Here we search for the pressure that gives Ga2In3As2P3 (R3m) a minimum direct gap of 0.667 eV, to within 0.010 eV. The calculations are done with r2SCAN+D4, using the unnamed plane-wave code. It helps to know from the start that runs are possible only at 0, 1, 2, 3 and 4 GPa and at no setting in between.

Our first calculation is at 0 GPa, and the result is 0.550 eV. With 1 GPa, the next run gives 0.610 eV. We chose this setting because the first run, made at one end of the range, gave a value that was too low, which leaves only the settings on one side. The last two runs define a straight line, and that line reaches the target near 2.0 GPa. The closest setting on offer is 2 GPa. It gives 0.663 eV. This is close enough to the target of 0.667 eV, so the search ends after three runs.